Pressure as a control parameter for the Fermi velocity of Ti2MnOs (Heusler)

The question addressed here is at which pressure the Fermi velocity of Ti2MnOs (Heusler) reaches 4.296 ×10⁵ m/s, within 0.005 ×10⁵ m/s. It is answered by revPBE calculations in GPAW. Prior to these calculations, all structures were relaxed with PBE. Within the present scheme, calculations are possible exclusively at 0, 1.5, 3, 4.5 and 6 GPa.

The first run, at 0 GPa, gives 4.262 ×10⁵ m/s.

The search began at an extreme of the available settings. The value obtained there was too low, which leaves only settings on one side. Of these, 1.5 GPa is taken next and gives 4.295 ×10⁵ m/s.

The result is within the tolerance, so the search is complete after two runs.